The strain along [1-100] under uniaxial stress is sought at which the volume per atom of InGaZnO4 (R3m) comes to 11.695 Å³, within 0.005 Å³. The volume per atom is calculated with PBEsol in the unnamed code. Given: calculations can be carried out at -1.5, -0.75, 0, +0.75 and +1.5 % and at no intermediate or further setting.

Starting at 0 %: 11.669 Å³. The value so far is too low. Since stretching a crystal usually gives it more volume, the next setting is +1.5 %, on the side this indicates. It gives 11.720 Å³. The last two runs, joined by a straight line, put the target near +0.76 %. Run at +0.75 %, the closest available: 11.695 Å³. The result lies within the tolerance around the target 11.695 Å³. The search stops after three runs.

The runs, in order of execution:

\begin{tabular}{lr}
\hline
strain (\%) & volume per atom (Å³) \\
\hline
0 & 11.669 \\
1.5 & 11.720 \\
0.75 & 11.695 \\
\hline
\end{tabular}